## A worked example: setting the maximum atomic spin moment of CrPtTe4 (P2/m) through the pressure

Our question concerns CrPtTe4 (P2/m): for which pressure is its maximum atomic spin moment equal to 3.309 μB, within a tolerance of 0.006 μB? We answer it by calculation, using CP2K with PBE. These calculations start from crystal structures that had been relaxed with rev-vdW-DF2. It should be kept in mind that runs are possible at 0, 2, 4 and 8 GPa and at no other settings.

At 0 GPa, the calculated value is 3.357 μB.

Since the first run sat at the edge of the available settings and its value was too high, the remaining settings all lie on one side. Of these, 4 GPa is tried next and gives 3.292 μB.

The target lies between the results at 0 GPa and 4 GPa, so we next try 2 GPa, which lies between them. It gives 3.322 μB.

This search finds no suitable setting. The target of 3.309 μB lies between the results of the neighbouring settings 2 GPa and 4 GPa, and both are outside the tolerance. The result of 2 GPa, 3.322 μB, is the closer one. If we draw a straight line between the two results, it reaches the target at about 2.9 GPa.